We calculate the volume per atom of SiC (P6_3mc) with Vashishta in LAMMPS 22 Jul 2025 at several values of the strain along [1-100] under uniaxial stress until it equals 10.27 Å³ within 0.01 Å³. The search is restricted to the settings -1, -0.5, 0, +0.5 and +1 %.

The run at +1 % comes out at 10.37 Å³. The value is too high. Since stretching a crystal usually gives it more volume, the next setting is +0.5 %, which gives 10.35 Å³.

A straight line through the last two runs reaches the target near −1.50 %. The nearest available setting, −1 %, gives 10.27 Å³. The target of 10.27 Å³ is met within the tolerance, and the search stops here.